Our aim was to find a candidate among 10 crystals that contain titanium with a mean nearest-neighbour distance within 0.03 Å of 2.47 Å. The calculations were done one crystal at a time in VASP with MS-B86bl. For every candidate the mean atomic mass is already known, and we list it here.

```json
[
  {"candidate": "TiNb (P-6m2)", "mean atomic mass (u)": 70.4},
  {"candidate": "Ti2PdSi2 (P4/mbm)", "mean atomic mass (u)": 51.7},
  {"candidate": "TiSnO4 (I4_1md)", "mean atomic mass (u)": 38.4},
  {"candidate": "TiRh7 (Fm-3m)", "mean atomic mass (u)": 96.0},
  {"candidate": "TiN (rock salt)", "mean atomic mass (u)": 30.9},
  {"candidate": "TiTaSi2 (P2_1/m)", "mean atomic mass (u)": 71.2},
  {"candidate": "TiZnO3 (R-3)", "mean atomic mass (u)": 32.2},
  {"candidate": "TiIr7 (Fm-3m)", "mean atomic mass (u)": 174.2},
  {"candidate": "TiSn3O8 (Immm)", "mean atomic mass (u)": 44.3},
  {"candidate": "TiW (Fd-3m)", "mean atomic mass (u)": 115.9}
]
```

Our choice was guided by earlier results for crystals that contain titanium, where those with a higher mean atomic mass mostly also have a larger mean nearest-neighbour distance. The first candidate is TiN, and its mean nearest-neighbour distance comes out as 2.12 Å. The value is below the target, so we picked TiNb, which has a higher mean atomic mass (70.4 u). Its result is 2.89 Å. From a straight line through the last two results, the target lies at a mean atomic mass of about 48.9 u. The nearest candidate left is Ti2PdSi2, with 51.7 u, giving 2.46 Å. This matches 2.47 Å within the tolerance, so the search is over.